Which of 10 crystals of four elements has a minimum direct gap of 2.485 eV, within 0.070 eV? The minimum direct gap is determined for one candidate at a time with Quantum ESPRESSO using PBEsol.

The formation energy of each candidate is known from earlier calculations and is listed in the following table.

```
candidate   structure  formation energy (eV/atom)
KY2AgO4          C2/m                       -2.50
ZrHf2TiO8       P-42m                       -3.48
RbBa2PCl2       P-6m2                       -1.71
AlIn3Cu4O8       P2/m                       -1.37
YSc4InN6         C2/m                       -1.65
AlAgPt3O8         R3m                       -0.83
Na2CaZrS4          Pc                       -1.58
Zr2SiPbO8       I-4m2                       -2.56
LiSbTeO           R3m                       -0.73
La2ScInO6       Fm-3m                       -2.87
```

For crystals of four elements, earlier results show that the formation energy and the minimum direct gap mostly move in opposite directions, with a higher formation energy usually coinciding with a smaller minimum direct gap, and the search made use of this. The first calculation, for AlAgPt3O8, returns 1.112 eV. Too low a result leads next to KY2AgO4, whose formation energy of -2.50 eV/atom is lower, and the calculation gives 2.480 eV. This crystal is therefore the one that was sought, and the search ended there.